Setting pressure to reach a chosen volume per atom in TaAgP2 (R-3m)

At which pressure does the volume per atom of TaAgP2 (R-3m) reach 15.79 Å³, within 0.06 Å³? This is determined here through PBEsol calculations in VASP 6.6.1. Results can be obtained at 0, 2.5, 5 and 10 GPa. Intermediate or additional settings are not available.

Starting at 2.5 GPa, the value obtained is 16.14 Å³. At this stage the result is too high. It is known that pressure lowers the volume per atom. The search therefore moves to 10 GPa, where the value is 15.27 Å³. A linear estimate from the last two results places the target near 5.5 GPa. At 5 GPa, the closest setting available, the value is 15.81 Å³. This meets the target within the tolerance. The search concludes after three runs.